Which of these 11 gallium-doped crystals has a maximum gap near the Fermi level of 0.7 eV, within 0.1 eV? We calculate the maximum gap near the Fermi level with PBE in the unnamed code, one candidate at a time.

Earlier calculations provide the distance to the site's neighbours for all candidates, listed here.

```
candidate,crystal structure,defect,mean distance to neighbours (Å)
Y2Ge2O7,Fd-3m,"Ga-doped, cell of 44 atoms",2.007
MgHfSi2O7,C2,"Ga-doped, cell of 33 atoms",1.864
MgCdS2,P3m1,"Ga-doped, cell of 36 atoms",2.457
Al3In2As5,C2,"Ga-doped, cell of 30 atoms",2.498
Si4GeC5,P3m1,"Ga-doped, cell of 40 atoms",2.008
Al3InO6,R3,"Ga-doped, cell of 40 atoms",2.018
Mg4ZnO5,R-3m,"Ga-doped, cell of 40 atoms",2.167
Zn3CdS4,P3m1,"Ga-doped, cell of 32 atoms",2.453
Mg2ZnCdO4,Cm,"Ga-doped, cell of 32 atoms",2.091
SnO2,Pbcn,"Ga-doped, cell of 24 atoms",2.035
Si3GeO8,P2/m,"Ga-doped, cell of 48 atoms",1.948
```

The search is guided by a trend seen in earlier results for gallium-doped crystals, where a larger distance to the site's neighbours mostly goes with a smaller maximum gap near the Fermi level.

We begin with Ga-doped Mg2ZnCdO4, which gives 1.0 eV. To bring the result down, we pick a crystal with a larger distance to the site's neighbours, namely Ga-doped Zn3CdS4 at 2.453 Å. The calculation gives 1.4 eV. With Ga-doped Zn3CdS4, the result moved away from the target although the distance to the site's neighbours pointed the other way. We take this into account and go on. To bring the result down, we pick a crystal with a larger distance to the site's neighbours, namely Ga-doped Al3In2As5 at 2.498 Å. The calculation gives 0.7 eV. This crystal meets the target of 0.7 eV within the tolerance, so it is the one we were looking for. The search took three runs.